To find the biaxial strain in the (0001) plane at which the volume per atom of Bi3Te2Se (P3m1) comes to 31.59 Å³ within 0.03 Å³, we ran PBE+D3(BJ) calculations in the unnamed plane-wave code. Calculations could be set up at -2.4, -1.6, -0.8 and 0 % and at no other settings.

We started at 0 %, which gave 32.06 Å³. Because stretching a crystal usually gives it more volume and the last result was too high, the next setting followed directly: −0.8 %. Its run gave 31.83 Å³. From a linear estimate through the last two runs, the target lay at about −1.63 %. We ran the nearest available setting, −1.6 %, and got 31.61 Å³. The value was within the tolerance, so we stopped after three runs.